Among 9 crystals that contain selenium, we look for one whose Fermi velocity comes to 4.0 ×10⁵ m/s, with a tolerance of 0.1 ×10⁵ m/s. We compute the Fermi velocity candidate by candidate, using AM05 in SIESTA 5.4.2. The calculations use crystal structures that we relax beforehand with PBEsol.

Before the search, we collect the known mean atomic mass of every candidate in a table.

```json
[
  {"candidate": "Fe2TeSe (P-6m2)", "mean atomic mass (u)": 80},
  {"candidate": "Ni2TeSe (P-6m2)", "mean atomic mass (u)": 81},
  {"candidate": "Mn2TeSe (P-6m2)", "mean atomic mass (u)": 79},
  {"candidate": "Zn2TeSe (P-6m2)", "mean atomic mass (u)": 84},
  {"candidate": "NiSe (NiAs type)", "mean atomic mass (u)": 69},
  {"candidate": "CuPtSeO (R3m)", "mean atomic mass (u)": 88},
  {"candidate": "CdSe (rock salt)", "mean atomic mass (u)": 96},
  {"candidate": "MnSe (NiAs type)", "mean atomic mass (u)": 67},
  {"candidate": "CoSe (NiAs type)", "mean atomic mass (u)": 69}
]
```

Earlier results show a trend for crystals that contain selenium. When their mean atomic mass is higher, their Fermi velocity is mostly higher as well, so I let this guide the choice.

We begin the search with Fe2TeSe. Its Fermi velocity comes out as 2.0 ×10⁵ m/s. Since the last value is too low, the next candidate is CdSe, with a higher mean atomic mass of 96 u. We obtain 4.3 ×10⁵ m/s. Because the result is too high, we move to a lower mean atomic mass and choose CuPtSeO (88 u). Its result is 4.0 ×10⁵ m/s. That is close enough to 4.0 ×10⁵ m/s, and the search ends with this crystal.